# Which pressure brings Y4SiO8 (C2/m) to the target density?

Using PBEsol in VASP 6.6.1, we look for the pressure at which Y4SiO8 (C2/m) has a density of 4.91 g/cm³, give or take 0.01 g/cm³. The settings we can compute are limited to 0, 1.5, 3 and 6 GPa.

The starting point is 0 GPa, with a result of 4.86 g/cm³. With the value too low at this point, the physics helps: pressure raises the density. Following that, the next setting is 3 GPa, which gave 4.96 g/cm³. From a straight line through the two latest points, the target should lie near 1.5 GPa. At 1.5 GPa, the nearest available setting, we get 4.91 g/cm³. This meets the target of 4.91 g/cm³ within the tolerance, so no further runs are needed.